Among 14 crystals that contain sulfur, we are looking for one whose band gap is 0.484 eV, to within 0.060 eV. Each candidate is calculated in turn with r2SCAN+D3(BJ) in GPAW. Earlier calculations give us a starting point: the volume per atom of each candidate, shown in the table below.

```json
[
  {"candidate": "WSnSe2S2 (P-6m2)", "volume per atom (Å³)": 21.37},
  {"candidate": "Sc2Te2S (Cm)", "volume per atom (Å³)": 26.56},
  {"candidate": "ZrHfS4 (C2/m)", "volume per atom (Å³)": 22.46},
  {"candidate": "Ga4TeSeS2 (Cm)", "volume per atom (Å³)": 24.47},
  {"candidate": "TaMoSn2S8 (Pmm2)", "volume per atom (Å³)": 21.09},
  {"candidate": "TiWS4 (R3m)", "volume per atom (Å³)": 18.33},
  {"candidate": "CdHgSeS (P3m1)", "volume per atom (Å³)": 27.12},
  {"candidate": "Ti2Sn2Se3S5 (Pm)", "volume per atom (Å³)": 22.40},
  {"candidate": "Al2Ga2Se3S (P3m1)", "volume per atom (Å³)": 23.90},
  {"candidate": "BaNa2S2 (P-3m1)", "volume per atom (Å³)": 26.68},
  {"candidate": "WSnSe2S2 (P3m1)", "volume per atom (Å³)": 21.37},
  {"candidate": "TiWSeS3 (P3m1)", "volume per atom (Å³)": 19.05},
  {"candidate": "TiMoS4 (Cm)", "volume per atom (Å³)": 18.16},
  {"candidate": "ZrSeS (R3m)", "volume per atom (Å³)": 23.89}
]
```

Earlier results show that, for crystals that contain sulfur, the band gap is mostly larger where the volume per atom is larger. This is the rule we use to pick candidates. Starting with Ti2Sn2Se3S5, we find a band gap of 0.000 eV. That is too low, so next we take a crystal with a larger volume per atom: Al2Ga2Se3S, whose volume per atom is 23.90 Å³. It gives 1.361 eV. Joining the last two results with a straight line points to a volume per atom of about 22.93 Å³. Among the remaining crystals, ZrHfS4 is closest with 22.46 Å³. It yields 1.210 eV. So the search ends without a match. Going by the results so far and the rule that guided the search, the crystal we want should have a volume per atom between 22.40 Å³ and 22.46 Å³, but none of the untried candidates falls in that range. The closest result was that of Ti2Sn2Se3S5, at 0.000 eV.